## A search among crystals of space group Imma for a given transverse speed of sound

The question is which of 11 crystals of space group Imma has a transverse speed of sound of 2.27 km/s, within 0.09 km/s. The transverse speed of sound is calculated with PBEsol in the unnamed code, one candidate at a time.

For each candidate the mean nearest-neighbour distance is known from earlier calculations and appears in the following table.

| candidate | mean nearest-neighbour distance (Å) |
|---|---|
| MgZnSiS4 | 2.339 |
| Ca3SiSe | 2.824 |
| PtSnS4 | 2.412 |
| WSnS4 | 2.425 |
| PtSnSe4 | 2.539 |
| Y2Cu2SeSO2 | 2.307 |
| LiTaTeO6 | 1.998 |
| NbCrN2 | 2.089 |
| PtSnTe4 | 2.725 |
| MgGaInO4 | 2.025 |
| Ca3GeS | 2.743 |

Since earlier results for crystals of space group Imma mostly pair a larger mean nearest-neighbour distance with a lower transverse speed of sound, the search is steered accordingly.

The first candidate is LiTaTeO6, with a transverse speed of sound of 4.05 km/s.

Too high. Moving to a larger mean nearest-neighbour distance, the next candidate is PtSnSe4 (2.539 Å), which gives 1.81 km/s.

A linear estimate from the last two results places the target near a mean nearest-neighbour distance of 2.428 Å. The closest remaining candidate is WSnS4 (2.425 Å), which gives 2.16 km/s.

The last two results, joined by a straight line, point to a mean nearest-neighbour distance of about 2.389 Å. Of the remaining crystals, PtSnS4, with 2.412 Å, is closest and gives 2.27 km/s.

The target of 2.27 km/s is met by PtSnS4, with 2.27 km/s.